We want the biaxial strain in the (001) plane at which the in-plane stress of TiO2 (P4_2/mnm) reaches 2.2 GPa, within 0.5 GPa, and we find it with PBE calculations in VASP. We can only run calculations at -1.5, -0.75, +0.75 and +1.5 %, so those are the settings we have to work with.

At +1.5 %, our first calculation gives 4.7 GPa. Right now we are too high. Here the physics helps: more stretching needs more tensile stress. That points us to +0.75 %, which gives 2.4 GPa. We now hit 2.2 GPa within the tolerance, which finishes the search after two runs.